The aim of this search is to find which of 8 crystals of space group C2/m has a shear modulus of 46.18 GPa, within 3.00 GPa. The shear modulus is calculated for one candidate at a time with SevenNet-l3i5+D3(BJ) in SevenNet 0.13.0.

For each candidate, the formation energy has been determined in earlier calculations. These values are as follows.

\begin{tabular}{lr}
\hline
candidate & formation energy (eV/atom) \\
\hline
Y4NbBi2SbO14 & -2.606 \\
YSc2In2N5 & -1.149 \\
Zr2Hf3S10 & -1.672 \\
Ga3SeS2 & -0.673 \\
Sb4Te3Se3 & -0.207 \\
Hf2SnS6 & -1.305 \\
Y6TaNbO14 & -3.404 \\
ScGaCu2O4 & -1.847 \\
\hline
\end{tabular}

Among crystals of space group C2/m, earlier results indicate that a higher formation energy mostly goes with a lower shear modulus. The selection of candidates is guided accordingly.

The first candidate is Y6TaNbO14, whose shear modulus comes out as 84.26 GPa. As the value is too high, the search moved to a higher formation energy, taking ScGaCu2O4 (−1.847 eV/atom). The outcome was 46.05 GPa. This crystal is therefore the one sought, and the search is concluded after two runs.